Debye temperature across crystals that contain gallium

This page tracks a search among 14 crystals that contain gallium. The goal is a Debye temperature of 365 K, give or take 20 K. Candidates are calculated one by one with SevenNet-l3i5 in SevenNet 0.13.0.

For all candidates, the mean atomic mass is known in advance:

| candidate | mean atomic mass (u) |
|---|---|
| Mg4GaCuO6 (P2/m) | 27.21 |
| VGaSi2O8 (I-4m2) | 25.40 |
| Ga7SbAs2P4 (Cm) | 63.11 |
| Sc3GaN4 (P-43m) | 32.58 |
| ScAlGaN3 (Imm2) | 30.61 |
| Ga2AsP (I-42d) | 61.34 |
| HfTiGaCuO6 (R3) | 45.56 |
| GaInTeSe (P2/m) | 97.78 |
| LuGa3O6 (R3) | 48.01 |
| Al2GaBAs4 (Cm) | 54.27 |
| Ga3In3Te5Se (Pm) | 105.88 |
| GaIn3Sb4 (P-43m) | 112.65 |
| AlGa2In2Sb5 (P1) | 100.49 |
| GaWN2 (P6_3/mmc) | 70.39 |

Among crystals that contain gallium, a higher mean atomic mass mostly goes with a lower Debye temperature. This comes from earlier results. It helps us pick the next candidate. The first candidate is GaIn3Sb4. Its Debye temperature comes out as 161 K. This is too low. So we pick a crystal with a lower mean atomic mass: GaWN2, at 70.39 u. It gives 357 K. This crystal matches the target within the tolerance. The search is done.